**Target maximum zone-centre phonon frequency without LO shift: candidates among crystals of the ReO3 type**

The task is to find a maximum zone-centre phonon frequency without LO shift of 468.3 cm⁻¹, within 10.0 cm⁻¹, among 8 crystals of the ReO3 type. Candidates are calculated one at a time using PET-MAD-S 1.6 in UPET 0.3.1.

Known values of the volume per atom, from earlier calculations, are as follows:

| candidate | volume per atom (Å³) |
|---|---|
| WO3 | 13.670 |
| MoO3 | 13.626 |
| ScF3 | 16.368 |
| WS3 | 25.329 |
| Cu3N | 13.434 |
| SbF3 | 21.327 |
| WSe3 | 29.224 |
| InF3 | 17.637 |

The choice is guided by earlier results for crystals of the ReO3 type: where the volume per atom is larger, the maximum zone-centre phonon frequency without LO shift is mostly lower.

The first candidate is WSe3, and its maximum zone-centre phonon frequency without LO shift comes out as 233.4 cm⁻¹.

This is too low, so the next candidate has a smaller volume per atom: SbF3, with 21.327 Å³. It gives 130.8 cm⁻¹.

Contrary to the rule of thumb, the result for SbF3 is further from the target. So the volume per atom does not fully determine the outcome. The search goes on. Since the value is below the target, we turn to Cu3N, with a smaller volume per atom of 13.434 Å³. It returns 679.6 cm⁻¹.

From the last two results, a linear estimate points to a volume per atom of roughly 16.473 Å³. Among those left, ScF3 is closest with 16.368 Å³. It returns 461.6 cm⁻¹.

That meets the target of 468.3 cm⁻¹ within the tolerance. The search ends here, after four runs.